We have 9 crystals of space group P4/nmm. We want one with a maximum atomic spin moment of 3.531 μB, give or take 0.090 μB. Each candidate is calculated separately with PBE in GPAW 26.7.0.

Here is a table of the mean nearest-neighbour distance for all candidates. The values come from earlier calculations.

| candidate | mean nearest-neighbour distance (Å) |
|---|---|
| NaMnP | 2.5060 |
| NaMnBi | 2.9804 |
| NaMnAs | 2.7139 |
| CeAsS | 2.8422 |
| FeS | 2.1955 |
| NaMnSb | 2.9083 |
| KMnBi | 3.0892 |
| LaMnSi | 2.6302 |
| CaMnBi2 | 3.0596 |

For crystals of space group P4/nmm, a larger mean nearest-neighbour distance mostly goes with a larger maximum atomic spin moment. Earlier results show this. It helps us pick the next candidate.

The first candidate is NaMnBi. Its maximum atomic spin moment comes out as 3.714 μB.

This result is too high. So we pick a crystal with a smaller mean nearest-neighbour distance. We choose NaMnSb, whose mean nearest-neighbour distance is 2.9083 Å. It gives 3.561 μB.

The target is reached with NaMnSb. Its calculated value is 3.561 μB. We used two runs in total.